The question addressed here is which of 10 crystals that contain sulfur reaches a band gap of 4.2 eV, allowing a deviation of 0.1 eV. Candidates were calculated singly with PBE0@PBE in GPAW 26.7.0. The crystal structures used here had previously been relaxed with PBEsol.

For every candidate, the mean atomic mass is known beforehand and given below.

```
candidate,mean atomic mass (u)
Zn2SeS (R3m),60
ZrHfS4 (I-4m2),66
Mg2SeS (R3m),40
BaSr2S3 (P-3m1),68
CaS (rock salt),36
K3NaS2O8 (P-3m1),24
Zn2CdS3 (P6_3mc),57
GeSnSe2S2 (C2),69
Nb2ZnCdS7 (C2),53
AlGaIn2S6 (P1),52
```

The selection is guided by earlier results for crystals that contain sulfur: in these, a higher mean atomic mass mostly goes with a smaller band gap.

The value obtained for K3NaS2O8, the starting candidate, is 8.2 eV. The value lies above the target. Zn2SeS, whose mean atomic mass is higher at 60 u, is therefore calculated next and gives 3.3 eV. Linear estimate from the last two results: a mean atomic mass of about 53 u. The closest remaining candidate is Nb2ZnCdS7, at 53 u. It gives 2.3 eV. Against the rule of thumb, Nb2ZnCdS7 takes the result further from the target. This indicates that the mean atomic mass does not account for everything, and the search is continued. As the result falls short of the target, the search moves to a lower mean atomic mass. The next candidate, CaS (36 u), yields 4.2 eV. Since the value is within the tolerance, this crystal is identified as the one sought, and no further candidates need to be examined.